One at a time, 11 single layers are calculated with HSE06 in VASP until one reaches an ionisation energy of 6.717 eV, within 0.070 eV. All calculations use structures previously relaxed with PBEsol.

For each candidate, the band gap from earlier calculations is as follows:

| candidate | band gap (eV) |
|---|---|
| PtSnS4 | 2.2 |
| CrPS4 | 2.2 |
| Sc2ZnSe4 | 1.8 |
| Zr4Se3S5 | 1.4 |
| CdSe | 1.2 |
| SbBrO | 2.6 |
| ZnGeI4 | 2.4 |
| ZnCdBr4 | 4.7 |
| AlN | 4.0 |
| Ge4TeSe3 | 1.1 |
| GeSnBi4Se8 | 0.9 |

The choice draws on earlier results for single layers: there, a larger band gap usually comes with a higher ionisation energy.

The first run, on Sc2ZnSe4, yields 5.749 eV. Since the result lies below the target, SbBrO comes next, with a larger band gap of 2.6 eV. Its value is 7.255 eV. Above the target. Next is PtSnS4, whose band gap is smaller at 2.2 eV, giving 6.745 eV. This is the crystal the search was looking for.